The aim of this search is to identify, among 12 crystals of two elements, one whose volume per atom equals 25.07 Å³ to within 0.70 Å³. Each candidate was calculated individually with VASP 6.6.1 at the PBE level. For all candidates, the mean atomic mass is available beforehand, as listed below.

```
candidate	structure	mean atomic mass (u)
Ti6Ge	P-62m	51.4
Ge2As	I4/mmm	73.4
Al4Co	I4/mmm	33.4
CaRu	WC type	70.6
Ho4S	R-3m	138.4
YW	rock salt	136.4
InP	Cm	72.9
ZrH4	Cmmm	19.1
TiC	Pm-3m	29.9
Al3O4	R-3m	20.7
LiSi2	C2/m	21.0
B5N	F-43m	11.3
```

Earlier results for crystals of two elements show that those with a higher mean atomic mass mostly have a larger volume per atom, and this trend was used to guide the choice of candidates.

The first candidate is TiC, for which the volume per atom comes out at 12.84 Å³.

The value lies below the target. The next candidate, YW, has a higher mean atomic mass of 136.4 u and yields 24.59 Å³.

The search thus ends with this crystal, whose value agrees with the target of 25.07 Å³ within the tolerance.